Goal: find the share of Ni replaced by Ru at which the mean nearest-neighbour distance of Ni4SiGe (Pmn2_1) reaches 2.322 Å, within 0.002 Å. Calculated with PBEsol in the unnamed plane-wave code. We can compute at 0, 25, 62.5, 75 and 100 % and at no other settings.

At 25 % the value is 2.327 Å. Over the target. A second setting is needed, 75 %. Result is 2.411 Å. Wrong direction. Next: 0 %, on the other side. It gives 2.323 Å. Close enough to 2.322 Å. Search done after three runs.